## Selection of a crystal from crystals that contain sulfur by its maximum zone-centre phonon frequency without LO shift

Which of 17 crystals that contain sulfur has a maximum zone-centre phonon frequency without LO shift of 360 cm⁻¹, within 9 cm⁻¹? This was determined by calculating the maximum zone-centre phonon frequency without LO shift of one candidate at a time in UPET with PET-OMat-S+D3(BJ). The following table lists the previously calculated mean nearest-neighbour distance of each candidate.

| candidate | mean nearest-neighbour distance (Å) |
|---|---|
| Zn2BeSe2S (Imm2) | 2.2938 |
| Al8Se5S3 (Cm) | 2.3758 |
| Zn3HgSeS3 (P3m1) | 2.3727 |
| LiInS2 (I-42d) | 2.4115 |
| Cd4SnS6 (Cc) | 2.4766 |
| Zr3HfSe7S (P3m1) | 2.6605 |
| GeSn4Se5S5 (P3m1) | 2.6206 |
| WMo3S8 (Pmm2) | 2.3993 |
| Hf2Se3S (P3m1) | 2.6250 |
| PtSn2S6 (P-3m1) | 2.5178 |
| BiSbTe2S (C2/m) | 2.9496 |
| Al2AgAuS4 (P222_1) | 2.3081 |
| Zn6Te2Se3S (P3m1) | 2.4548 |
| Hg6Te2Se3S (P3m1) | 2.6756 |
| Ga4Se3S (R3m) | 2.4400 |
| Ag2BiSbS4 (C2/m) | 2.7415 |
| HfSeS (P3m1) | 2.5822 |

Earlier results for crystals that contain sulfur indicate that those with a larger mean nearest-neighbour distance mostly have a lower maximum zone-centre phonon frequency without LO shift, and the choice was guided by this.

The search begins with GeSn4Se5S5. Its maximum zone-centre phonon frequency without LO shift comes out as 338 cm⁻¹.

As the result is below the target, HfSeS was chosen next for its smaller mean nearest-neighbour distance (2.5822 Å). This gives 305 cm⁻¹.

Against expectation from mean nearest-neighbour distance, the result for HfSeS is further off. Thus mean nearest-neighbour distance is not all that counts, and the search proceeds. To bring the result up, Cd4SnS6 was tried, having a smaller mean nearest-neighbour distance of 2.4766 Å. It gives 395 cm⁻¹.

A linear estimate from the last two results places the target near a mean nearest-neighbour distance of 2.5177 Å. The closest remaining candidate is PtSn2S6, at 2.5178 Å, which gives 360 cm⁻¹.

The target is met by PtSn2S6, which gives 360 cm⁻¹. In total, four runs were needed.